The question is at which biaxial strain in the (001) plane the mean nearest-neighbour distance of Ga2AsP (P-4m2) reaches 2.3623 Å, within 0.0010 Å. Calculations with PET-OMAD-S in UPET answer it. No runs can be made at settings other than -3, -2, -1 and 0 %.

The first run is made at 0 %. It gives 2.3879 Å. Status: the value is too high. Known relation: stretching a crystal usually moves its atoms apart. Next setting: -1 %. Result: 2.3795 Å. The last two results define a straight line. It meets the target near -3.0 %. The next run is at -3 %, the nearest available setting, and gives 2.3623 Å. This matches the target of 2.3623 Å closely enough. The search ends.